Screening crystals of space group Cmcm for a target formation energy

We search 8 crystals of space group Cmcm for a formation energy of -3.513 eV/atom, allowing a deviation of 0.090 eV/atom. The calculations, one candidate at a time, use MACE-MPA-0+D3(BJ) in MACE 0.3.16. Earlier calculations already give the volume per atom for each candidate, as listed in the following table.

```
candidate  volume per atom (Å³)
AgCl                     20.146
LiTaO3                   14.302
NbAuSe2O7                14.331
NbAgSe2O7                14.319
CaAgPO4                  13.005
NbCuSe2O7                13.556
SrZrO3                   14.148
Lu3NbO7                  12.476
```

Earlier results for crystals of space group Cmcm show that those with a larger volume per atom mostly have a higher formation energy, and we use this to guide the choice of candidates. As a first candidate we take CaAgPO4, which gives -2.400 eV/atom. The result lies above the target. Following the rule of thumb, we pick a crystal whose volume per atom is smaller, namely Lu3NbO7 (12.476 Å³), and obtain -3.545 eV/atom. This is the crystal we wanted, found after two runs.